**Biaxial strain in the (001) plane as a control parameter for the minimum direct gap of AlPS4 (P-42c)**

The minimum direct gap of AlPS4 (P-42c) was calculated with GPAW at the HSE06@PBE level for several values of the biaxial strain in the (001) plane, until a value of 3.911 eV was reached within 0.005 eV. Prior to these calculations, all structures were relaxed at the PBE+D3(BJ) level. No runs are possible at settings other than 0, +1, +2 and +3 %.

The first calculation, performed at +2 %, yielded 3.845 eV. The value was too low. To establish the direction of the change, a further run was carried out at +3 %, which gave 3.811 eV. Linear estimation from the last two runs gives approximately +0.1 %. The calculation was therefore performed at 0 %, the nearest setting available, and gave 3.912 eV. This is within the tolerance, and the search was therefore ended.

The table below gives all of the preceding runs, arranged in the order of their execution.

```
strain (%)  minimum direct gap (eV)
2                             3.845
3                             3.811
0                             3.912
```